We have 11 films with (0001) faces and want one whose ionisation energy is 4.92 eV, give or take 0.20 eV. We calculate the ionisation energy for one candidate after another with r2SCAN in VASP.

We know the mean nearest-neighbour distance of every candidate from earlier calculations. The table shows them.

<table>
<tr><th>candidate</th><th>crystal structure</th><th>film</th><th>mean nearest-neighbour distance (Å)</th></tr>
<tr><td>Na3Bi(0001)</td><td>P6_3/mmc</td><td>19.2 Å</td><td>3.15</td></tr>
<tr><td>Bi(0001)</td><td>R-3m</td><td>3.9 Å</td><td>3.08</td></tr>
<tr><td>MgSiO3(0001)</td><td>R-3</td><td>13.7 Å</td><td>1.81</td></tr>
<tr><td>GaP(0001)</td><td>R-3m</td><td>6.4 Å</td><td>2.24</td></tr>
<tr><td>ZnSnO3(0001)</td><td>R-3</td><td>18.7 Å</td><td>2.01</td></tr>
<tr><td>LuInO3(0001)</td><td>R-3</td><td>9.8 Å</td><td>2.12</td></tr>
<tr><td>LaOF(0001)</td><td>R-3m</td><td>20.1 Å</td><td>2.46</td></tr>
<tr><td>Zr2HfS6(0001)</td><td>P-3m1</td><td>8.7 Å</td><td>2.57</td></tr>
<tr><td>Sc2O3(0001)</td><td>P-3m1</td><td>5.5 Å</td><td>2.12</td></tr>
<tr><td>BeF2(0001)</td><td>P3_121</td><td>5.2 Å</td><td>1.47</td></tr>
<tr><td>SiO2(0001)</td><td>P3_221</td><td>7.3 Å</td><td>1.58</td></tr>
</table>

We lean on a trend from earlier results. In films with (0001) faces, the ones with a larger mean nearest-neighbour distance mostly show a lower ionisation energy, and that tells us where to look.

We start with BeF2(0001), and its ionisation energy comes out at 10.07 eV. Since we're above the target, we try Zr2HfS6(0001), with its larger mean nearest-neighbour distance of 2.57 Å. It gives 5.69 eV. That is too high, so we pick a crystal with a larger mean nearest-neighbour distance: Bi(0001), at 3.08 Å, which gives 4.83 eV. That matches what we want, so this crystal is our answer.